Question: what biaxial strain in the (0001) plane gives W3MoS8 (P-6m2) a density of 6.707 g/cm³, within 0.030 g/cm³? Runs at several settings with PBE+D3(BJ) in GPAW 26.7.0 answer it. Possible runs are restricted to the settings 0, +1.5, +3 and +4.5 %.

At 0 % the result is 7.204 g/cm³.
Current value: too high. Because stretching a crystal usually lowers its density, the search moves toward +1.5 %. Result: 7.027 g/cm³.
The linear estimate from the last two runs is about +4.2 %. The nearest setting that can be used is +4.5 %. It gives 6.690 g/cm³.
That is close enough to the target 6.707 g/cm³, and the search ends after three runs.